For SrHf2PbO6 (Pmm2), find the biaxial strain in the (001) plane at which the in-plane stress comes to -6.8 GPa within 0.8 GPa. Each run is a calculation with PBE in VASP. Only the following settings are available: -3, -1.5, +1.5 and +3 %.

Run one is made at -1.5 % and gives -4.2 GPa. Next step: -3 %, chosen because the value is too high and more stretching needs more tensile stress. This run gives -6.9 GPa. Since this lies within the tolerance of the target value, no further runs are needed.